## Searching crystals that contain gallium for a target band gap

We ask which of 14 crystals that contain gallium has a band gap of 0.58 eV, within 0.07 eV. We compute the band gap for one candidate at a time with PBEsol in VASP 6.6.1. The following table lists the mean nearest-neighbour distance of every candidate from earlier calculations.

```
candidate	mean nearest-neighbour distance (Å)
Al5GaP6 (Cm)	2.3655
AlGa4In2As7 (Imm2)	2.4959
GaAl3N4 (Pm-3m)	2.0474
BaGaBO3F2 (P6_3/m)	1.7697
Ga2In2Sb3As (Pmm2)	2.6226
YGaFe3Bi (P-6m2)	2.5776
Eu2Al3Ga (R-3m)	2.9504
Zn2GaSi (Heusler)	2.7436
Zn2GaCuS4 (I-42m)	2.2892
AlGa2As2P (P1)	2.4028
YGa7N8 (Cmmm)	2.0798
Al6GaInAs2P6 (Cm)	2.3842
ZrGa2Fe2 (I4/mmm)	2.4889
Mn4AlGaB4 (Cmmm)	1.9931
```

Among crystals that contain gallium, those with a larger mean nearest-neighbour distance mostly have a smaller band gap, according to earlier results. The search uses this trend.

We compute ZrGa2Fe2 first and obtain 0.00 eV.

The result undershoots. A smaller mean nearest-neighbour distance should help, so we take Al5GaP6 (2.3655 Å). It returns 1.45 eV.

The last two results define a straight line. It meets the target at a mean nearest-neighbour distance of roughly 2.4395 Å. We take AlGa2As2P (2.4028 Å), the nearest candidate left, and obtain 1.19 eV.

The search ends without a match. The results so far and the search rule place the wanted crystal at a mean nearest-neighbour distance between 2.4028 Å and 2.4889 Å. No untried candidate has a mean nearest-neighbour distance in that range. The closest result was that of ZrGa2Fe2, at 0.00 eV.